At what strain along [001] under uniaxial stress does the volume per atom of SiO2 (C2/c) come to 15.383 Å³, within 0.030 Å³? To answer this, we ran calculations with PBEsol in Quantum ESPRESSO 7.5 at a sequence of settings. The calculations could only be carried out at -1.6, -0.8, 0, +0.8 and +1.6 %, so the answer has to be read from these settings.

At 0 %, the first calculation returned 15.107 Å³.

Since stretching a crystal usually gives it more volume, and the value found so far was too low, the search shifted to +0.8 %, where the result was 15.231 Å³.

The last two runs, joined by a straight line, point to about +1.78 %. At +1.6 %, the nearest setting we could use, the calculation gave 15.371 Å³.

That is close enough to the target of 15.383 Å³, and no further runs were needed.

The table below lists all runs described so far, in the order in which they were made.

```
strain (%)  volume per atom (Å³)
0                         15.107
0.8                       15.231
1.6                       15.371
```